## Selecting from crystals of four elements by bulk modulus

Among 12 crystals of four elements, we look for a bulk modulus of 131 GPa, allowing 5 GPa. Candidates are calculated one after another with MACE-MPA-0+D3(BJ) in MACE.

The table below lists the mean nearest-neighbour distance for every candidate, taken from earlier calculations.

```
candidate           mean nearest-neighbour distance (Å)
Rb2LiFeF6 (P-3m1)                                 2.188
Mg3ZnSi4As8 (P1)                                  2.411
Sr3HfSnO7 (I4mm)                                  2.178
Al3BP2N2 (P-4m2)                                  1.945
BaSrHf2O6 (Fm-3m)                                 2.248
HfTiAs2Br2 (Pm)                                   2.608
AgBiAsI (R3m)                                     2.887
Al4Ga4PN7 (Cm)                                    1.931
Zn2Cd2TeSe3 (R3m)                                 2.554
TiPtSe2S2 (P2/m)                                  2.446
CsBaBr2Cl (P4/mmm)                                3.312
MnBi2Te2Se2 (R-3m)                                2.852
```

Earlier results for crystals of four elements show that those with a larger mean nearest-neighbour distance mostly have a lower bulk modulus, which guides our choice among them. Starting with TiPtSe2S2, we obtain a bulk modulus of 36 GPa. The value is too low, and Al4Ga4PN7, having a smaller mean nearest-neighbour distance of 1.931 Å, is therefore examined. It gives 145 GPa. A linear estimate from the last two points suggests a mean nearest-neighbour distance near 1.997 Å. Of those left, Al3BP2N2, at 1.945 Å, comes closest and yields 134 GPa. That matches the target of 131 GPa, so this is the crystal sought.